## Uniaxial stress of ZrO2 (Pca2_1) as a function of strain along [010] under uniaxial stress

The question is which strain along [010] under uniaxial stress brings the uniaxial stress of ZrO2 (Pca2_1) to -3.8 GPa, within 0.9 GPa. It is answered with PET-MAD-S 1.6 in UPET 0.3.1. The data set covers -3, -1.5, +1.5 and +3 % and no other settings.

The search begins at +1.5 %, with a result of 4.9 GPa.

Because more stretching needs more tensile stress, a value that is too high calls for a move to -3 %. The run with -3 % gives -8.8 GPa.

The last two runs give a linear estimate of about -1.4 %. The next run is at -1.5 %, the nearest available setting. It gives -4.4 GPa.

This is within the tolerance. The search ends here.

The following table gives every run in order.

```
strain (%)  uniaxial stress (GPa)
1.5                           4.9
-3                           -8.8
-1.5                         -4.4
```